Selection of crystals of space group R-3m by shear modulus

The search seeks, among 11 crystals of space group R-3m, one with a shear modulus of 11 GPa to within 1 GPa, calculating each candidate in turn with PBE in Quantum ESPRESSO 7.5. The volume per atom of each candidate, known from earlier calculations, is listed below.

\begin{tabular}{lr}
\hline
candidate & volume per atom (Å³) \\
\hline
K5AuSb2 & 37.374 \\
AuPt & 16.674 \\
LiYF4 & 13.220 \\
ZnPbS2 & 21.385 \\
Ca2N & 24.061 \\
KYF4 & 16.472 \\
NaYF4 & 14.466 \\
Bi & 36.831 \\
Ba2TeO & 31.446 \\
ZrHf & 22.887 \\
Sr2N & 29.856 \\
\hline
\end{tabular}

In earlier results for crystals of space group R-3m, those with a larger volume per atom mostly showed a lower shear modulus. Candidates are chosen with this in mind. The first candidate, Ca2N, gives a shear modulus of 15 GPa. To lower the result, Sr2N, with a larger volume per atom of 29.856 Å³, is calculated next: 11 GPa. The search ends here, as this crystal fulfils the requirement.